## Adjusting strain along [100] under uniaxial stress to reach a target band gap for ScInN2 (Pna2_1)

At which strain along [100] under uniaxial stress does the band gap of ScInN2 (Pna2_1) reach 1.957 eV, within 0.005 eV? I answer this with PBEsol calculations in GPAW. In this workflow I am limited to the settings -2.4, -1.2, 0, +1.2 and +2.4 %.

The first run, at +2.4 %, gives 1.909 eV. Run one was made at the extreme setting and fell short of the target. With the remaining settings all on one side, 0 % came next. Its result was 1.993 eV. A straight line through the last two runs reaches the target at about +1.0 %. The nearest available setting is +1.2 %, which gives 1.958 eV. That is within the tolerance, so the search stops here.

The following table gives the complete sequence of runs, in the order I ran them.

| strain (%) | band gap (eV) |
|---|---|
| 2.4 | 1.909 |
| 0 | 1.993 |
| 1.2 | 1.958 |